This memo records a search for the biaxial strain in the (001) plane at which LaTiTaO6 (Pna2_1) reaches a volume per atom of 12.046 Å³, give or take 0.020 Å³. All runs use PET-OMAD-S+D3(BJ) in UPET. Runs are available only at -2.25, -1.5, -0.75 and 0 %.

At 0 % the result is 12.454 Å³. It is known that stretching a crystal usually gives it more volume. The value I have is too high, so I stepped to -1.5 % on the appropriate side and obtained 12.187 Å³. From the last two runs, a linear estimate points to about -2.29 %, so I chose -2.25 % as the nearest available setting. It gives 12.059 Å³. That meets the target within tolerance. I ended the search after three runs.

Below is a summary of each run mentioned so far, kept in the order they were made.

\begin{tabular}{lr}
\hline
strain (\%) & volume per atom (Å³) \\
\hline
0 & 12.454 \\
-1.5 & 12.187 \\
-2.25 & 12.059 \\
\hline
\end{tabular}